Which shear strain between [010] and [001] gives the mean nearest-neighbour distance we want for ZrHf4S10 (C2/m)

Goal: find the shear strain between [010] and [001] that brings the mean nearest-neighbour distance of ZrHf4S10 (C2/m) to 2.527 Å, give or take 0.001 Å. Method: PET-OMat-S+D3(BJ), code: UPET 0.3.1. Calculations can be done at 0, +1.5, +3 and +4.5 %, and at no other setting.

A first calculation at 0 % yields 2.537 Å. The first run sat at one end of the available range and came out too high, so only settings on one side remain. The next run uses +3 % and gives 2.529 Å.

Right direction, too small a step. So we continue to +4.5 % and get 2.523 Å. We stop here with no setting that works. The results for +3 % and +4.5 % lie on either side of 2.527 Å, and these two settings are next to each other, so there is nothing in between to try. Neither is within the tolerance. The closest is +3 %, giving 2.529 Å, and a straight line between the two results crosses the target at about +3.5 %.